On the biaxial strain in the (010) plane at which GaAlP2 (Cm) attains a set density

The search concerns GaAlP2 (Cm): which biaxial strain in the (010) plane gives a density of 3.11 g/cm³, within 0.01 g/cm³? It is carried out with MACE-MPA-0 in MACE 0.3.16. Only the settings 0, +1, +2 and +3 % can be used for runs.

At +3 %, the first result is 3.03 g/cm³.

The value so far is too low. Since stretching a crystal usually lowers its density, +1 % was run next. It gave 3.11 g/cm³. This result lies within the tolerance, so no further runs are needed. Total: two runs.